Which pressure brings the density of KF (rock salt) to 2.93 g/cm³, within 0.03 g/cm³, can be answered with PET-OMAD-S calculations in UPET, and that is what was done here. Runs are only possible at 0, 3, 6 and 9 GPa, so the answer has to come from one of those settings.

Starting at 3 GPa, the calculation yields 2.79 g/cm³. At this point the result is too low. We know that pressure raises the density, so the search moves to 6 GPa, and that run gives 2.95 g/cm³. The result is within the tolerance, which ends the search after two runs.